Among 11 crystals that contain molybdenum, we seek one with a formation energy of -0.211 eV/atom ± 0.030 eV/atom, computing candidates in turn with PBE using CP2K 2026.2. Previously calculated mean nearest-neighbour distances of the candidates are given below.

\begin{tabular}{lrr}
\hline
candidate & structure & mean nearest-neighbour distance (Å) \\
\hline
NbMoCN & Pmm2 & 2.21 \\
Mo2Si3Ge & Amm2 & 2.62 \\
TiAl2Mo & P4/mmm & 2.76 \\
MoC & NiAs type & 2.21 \\
WMo3 & P4/mmm & 2.74 \\
Ti3Mo2N5 & Immm & 2.11 \\
IrMoSi & half-Heusler & 2.53 \\
TiMoN & C2 & 2.05 \\
WMo3N4 & P-3m1 & 2.17 \\
WMoC2 & P-6m2 & 2.20 \\
Pt2Ir2WMo3 & Pmm2 & 2.75 \\
\hline
\end{tabular}

For crystals that contain molybdenum, earlier results link a larger mean nearest-neighbour distance mostly to a higher formation energy. This guides the selection.

The calculation begins with Mo2Si3Ge and yields -0.401 eV/atom.

The result falls short of the target. Next is TiAl2Mo, with a larger mean nearest-neighbour distance of 2.76 Å, which yields -0.224 eV/atom.

This crystal meets the target of -0.211 eV/atom, ending the search after two runs.